At which biaxial strain in the (001) plane does the density of HfTiSi2Ge2 (C2) come to 7.265 g/cm³, within 0.020 g/cm³? We settle this by calculations with MACE-MPA-0 in MACE. Calculations are available only at the following settings: -1.2, 0, +1.2 and +2.4 %.

The first run, at 0 %, gives 7.401 g/cm³. With the result too high, we can rely on a simple physical fact: stretching a crystal usually lowers its density. The setting that this suggests next is +2.4 %, and it gives 7.134 g/cm³. A linear estimate from the last two points puts the target near +1.2 %, so we run at +1.2 %, the closest setting, and obtain 7.268 g/cm³. This is close enough to 7.265 g/cm³ to end the search, which took three runs in total.

The table below lists every run described above, in the order in which it was carried out.

| strain (%) | density (g/cm³) |
|---|---|
| 0 | 7.401 |
| 2.4 | 7.134 |
| 1.2 | 7.268 |